The target is a mean nearest-neighbour distance of 2.52 Å for Na2LiSc3S6 (P2/m), with a tolerance of 0.01 Å. Runs with PBE in GPAW are made at different values of the pressure until it is met. The accessible settings are limited to 0, 5, 10 and 20 GPa.

The first setting tried is 0 GPa. It gives 2.55 Å.

Because pressure usually brings the atoms closer together, the search can respond to a value that is too high in a definite way. It continues with 5 GPa. That run gives 2.52 Å.

The target of 2.52 Å is thus met within the tolerance. The search ends after two runs.